This record follows a search through 13 crystals that contain sulfur for a band gap of 1.03 eV, within 0.10 eV. Each candidate is calculated in turn with GLLB-SC, using GPAW 26.7.0. The crystal structures were relaxed beforehand with a different method, HSE06.

Before the search, we already know the mean atomic mass of each candidate, as listed below.

```json
[
  {"candidate": "GeS2 (I-42d)", "mean atomic mass (u)": 45.6},
  {"candidate": "Cu2SiS3 (Cmc2_1)", "mean atomic mass (u)": 41.9},
  {"candidate": "AgGaS2 (I-42d)", "mean atomic mass (u)": 60.4},
  {"candidate": "Mg2SeS (P-4m2)", "mean atomic mass (u)": 39.9},
  {"candidate": "Ga2SiS (I-42d)", "mean atomic mass (u)": 49.9},
  {"candidate": "Zn3TeS2 (Cmc2_1)", "mean atomic mass (u)": 64.6},
  {"candidate": "SnS2 (Fd-3m)", "mean atomic mass (u)": 60.9},
  {"candidate": "SnS2 (I-42d)", "mean atomic mass (u)": 60.9},
  {"candidate": "SnS (Pnma)", "mean atomic mass (u)": 75.4},
  {"candidate": "ZnAg2SnS4 (I-42m)", "mean atomic mass (u)": 66.0},
  {"candidate": "CuCSN (R3m)", "mean atomic mass (u)": 30.4},
  {"candidate": "AgGaS2 (P3m1)", "mean atomic mass (u)": 60.4},
  {"candidate": "MgPb2SeS2 (P-3m1)", "mean atomic mass (u)": 97.0}
]
```

Earlier results for crystals that contain sulfur show that those with a higher mean atomic mass mostly have a smaller band gap. This guides the choice of the next candidate. For the first candidate, ZnAg2SnS4, the band gap comes out as 1.30 eV. Since the result exceeds the target, the next choice is SnS, whose mean atomic mass of 75.4 u is higher. It yields 1.61 eV. The rule of thumb fails for SnS, whose result lies further from the target. So the mean atomic mass is not the only thing that counts. We continue the search. Since the result exceeds the target, the next choice is MgPb2SeS2, whose mean atomic mass of 97.0 u is higher. It yields 1.03 eV. This crystal meets the target of 1.03 eV, and the search stops after three runs.